The question was which of 11 films that contain tin had an ionisation energy of 6.2 eV, within 0.2 eV. I calculated the ionisation energy for one candidate at a time with HSE03 in VASP. Before these runs, the structures had already been relaxed with PBEsol.

Values of band gap for all candidates were available from earlier calculations, as follows:

| candidate | crystal structure | film | band gap (eV) |
|---|---|---|---|
| TiSnS4(110) | Imma | 7.5 Å | 1.20 |
| Cs2SnI6(111) | Fm-3m | 20.0 Å | 0.77 |
| Ge2SnSe2S(11-20) | P3m1 | 5.9 Å | 0.64 |
| SnSiO4(100) | P-42_1m | 8.9 Å | 3.44 |
| GeSnO4(010) | P2_1/c | 4.6 Å | 3.31 |
| TiSnO4(100) | I-4m2 | 7.7 Å | 4.00 |
| SnO2(001) | Pa-3 | 10.2 Å | 1.72 |
| Si3SnH(100) | – | 13 Å, H-capped, H at the surface | 1.30 |
| MgTi2SnO6(0001) | – | 9 Å, Sn at the surface | 3.77 |
| Cd2SnPb2S5(11-20) | R3m | 8.0 Å | 1.84 |
| GeSnTe2(010) | Cm | 4.3 Å | 0.76 |

In earlier results for films that contain tin, the ionisation energy was mostly higher when the band gap was larger, which I used to pick the next candidate. First I calculated SnO2(001). Its ionisation energy was 8.2 eV. Too high, so I moved to a smaller band gap and tried Ge2SnSe2S(11-20), whose band gap is 0.64 eV. The result was 4.6 eV. Joining the last two results with a straight line gave about 1.12 eV for the band gap needed. I picked TiSnS4(110) (1.20 eV), the nearest one left, and got 6.5 eV. Since the value was too high, I went for Cs2SnI6(111), with a smaller band gap of 0.77 eV. It came out at 6.1 eV. Since that was close enough to 6.2 eV, this crystal was the one sought.